Which share of Si replaced by Ti gives SiO2 (P3_221) a band gap of 3.30 eV, within 0.10 eV? This is found by calculation, with PBE in CP2K 2026.2. No setting other than 0, 33.3, 66.7 and 100 % can be run.

The search begins at 66.7 %, which gives 3.55 eV. Too high. The direction is not yet known, so a second run is made at 0 %. It gives 6.20 eV. This went the wrong way, so 100 % is tried instead. It gives 3.29 eV. The result is within the tolerance. The search is complete after three runs.